Here the question is which of 12 films with (001) faces gives an ionisation energy of 7.16 eV. A deviation of 0.10 eV is allowed. The ionisation energy is calculated candidate by candidate, using LDA in VASP. Earlier calculations give the mean nearest-neighbour distance of each candidate. The table lists them.

```
candidate      crystal structure                     film  mean nearest-neighbour distance (Å)
AgTcO4(001)               I4_1/a                    8.3 Å                                 1.83
BaSrSnO4(001)                  –  13 Å, Sr at the surface                                 2.21
Sn2Pb3S5(001)                  –  15 Å, Sn at the surface                                 2.75
InCl(001)                      –   9 Å, In at the surface                                 2.78
PbS(001)               rock salt                    5.9 Å                                 2.65
TaNO(001)                 P2_1/c                    7.6 Å                                 1.95
LiF(001)               rock salt                    9.8 Å                                 1.94
BaSnPbO4(001)                  –  13 Å, Pb at the surface                                 2.21
SiGeO4(001)              P-42_1m                   11.1 Å                                 1.78
MgO(001)               rock salt                    6.2 Å                                 2.07
MgF2(001)                 rutile                    4.5 Å                                 1.87
MgSiO3(001)                 Pnma                    4.7 Å                                 1.76
```

Earlier results cover films with (001) faces. In them, the ionisation energy is mostly lower where the mean nearest-neighbour distance is larger. This helps decide which candidate to try. Start with MgF2(001). The calculation gives 7.76 eV. Too high. The next candidate needs a larger mean nearest-neighbour distance. That is MgO(001), at 2.07 Å. Its result is 5.52 eV. Use a straight line through the two latest results. It suggests a mean nearest-neighbour distance of about 1.92 Å. The nearest candidate left is LiF(001), at 1.94 Å. It gives 8.01 eV. A linear estimate from the last two results gives a mean nearest-neighbour distance of about 1.98 Å. TaNO(001) is nearest among those left. Its mean nearest-neighbour distance is 1.95 Å, and it gives 7.19 eV. That is close enough to 7.16 eV. So this crystal is the answer. It took four runs.